Tuning the volume per atom of AlInAs2 (P-4m2) by adjusting the strain along [110] under uniaxial stress

This search looks for the strain along [110] under uniaxial stress that brings the volume per atom of AlInAs2 (P-4m2) to 25.517 Å³, with a tolerance of 0.008 Å³, using PET-OMAD-S calculations run in UPET. The available settings for this search are -0.8, 0, +0.8 and +1.6 %, so the answer has to be taken from these alone.

The first run, at −0.8 %, gives 25.352 Å³. With the value too low, the choice of the next setting follows from the fact that stretching a crystal usually gives it more volume. Accordingly, 0 % is tried next, and it yields 25.409 Å³. Based on a linear estimate through the last two runs, the target should lie at about +1.52 %. At +1.6 %, the nearest available setting, the result is 25.522 Å³. Since this matches the target of 25.517 Å³ within the tolerance, no further runs are needed.

The table below lists all runs described above, in the order in which they were made.

| strain (%) | volume per atom (Å³) |
|---|---|
| −0.8 | 25.352 |
| 0 | 25.409 |
| 1.6 | 25.522 |